This section describes a search among 11 zinc-doped crystals that contain tellurium for one whose change in volume per atom equals -0.49 %, within 0.07 %. Each candidate is calculated individually with MACE-MPA-0+D3(BJ) in MACE 0.3.16.

For all candidates, the distance to the site's neighbours has already been calculated. The values are collected below.

| candidate | crystal structure | defect | mean distance to neighbours (Å) |
|---|---|---|---|
| InTe | P6_3/mmc | Zn-doped, cell of 32 atoms | 2.668 |
| Al4TeSe2S | P3m1 | Zn-doped, +0.75% biaxial strain in the (0001) plane, cell of 32 atoms | 2.491 |
| Cd2TeSe | P3m1 | Zn-doped, cell of 32 atoms | 2.609 |
| Ga4Te3S | Cm | Zn-doped, cell of 32 atoms | 2.594 |
| Al4Te2SeS | P3m1 | Zn-doped, cell of 32 atoms | 2.511 |
| AlGaIn2Te4 | P3m1 | Zn-doped, cell of 32 atoms | 2.643 |
| Ga3InTeS3 | P3m1 | Zn-doped, cell of 32 atoms | 2.440 |
| GaAgTe2 | I-42d | Zn-doped, cell of 32 atoms | 2.680 |
| Ga2Tl2TeSe3 | P3m1 | Zn-doped, cell of 32 atoms | 2.493 |
| GaTe | P-6m2 | Zn-doped, cell of 32 atoms | 2.591 |
| Sb4Te5Se | R-3m | Zn-doped, cell of 30 atoms | 2.829 |

In earlier results for zinc-doped crystals that contain tellurium, those with a larger distance to the site's neighbours have mostly shown a smaller change in volume per atom. The search makes use of this relation when selecting candidates.

The search begins with Zn-doped Cd2TeSe. Its change in volume per atom is calculated to be -1.37 %. Being below the target, this result points to a crystal with a smaller distance to the site's neighbours. Zn-doped Ga2Tl2TeSe3, whose distance to the site's neighbours is 2.493 Å, gives -0.49 %. This crystal is therefore the one sought, and the search ends after two runs.